For YSb (rock salt), the share of Sb replaced by P was sought at which the heat capacity at 300 K equalled 24.37 J/(K·mol of atoms) to within 0.06 J/(K·mol of atoms). The runs used PBEsol in VASP. The workflow allowed runs at 0, 25, 50, 75 and 100 % and at no other settings.

The search began at 50 %, which gave 24.19 J/(K·mol of atoms).

The result was too low. With only one point, the direction was unknown, so 25 % was tried next, and it gave 24.35 J/(K·mol of atoms).

The result lay close enough to the target of 24.37 J/(K·mol of atoms), so the search stopped here.